# What pressure gives Os (hcp) the Fermi velocity we are after

Our target is a Fermi velocity of 8.088 ×10⁵ m/s for Os (hcp), within 0.006 ×10⁵ m/s, and the setting to vary is the pressure. Each run is a PBEsol calculation in the unnamed code. Any answer has to come from a short list, since runs are available at 0, 1.5, 3, 4.5 and 6 GPa and nowhere in between.

We begin at 3 GPa, which yields 8.054 ×10⁵ m/s.

The value falls short of the target. With only one point, the direction is not yet clear, so we try 1.5 GPa next, which yields 8.023 ×10⁵ m/s.

The linear estimate from the two latest runs is about 4.6 GPa. Running at 4.5 GPa, the nearest possible setting, gives 8.085 ×10⁵ m/s.

Close enough to the target of 8.088 ×10⁵ m/s, that result ends the search.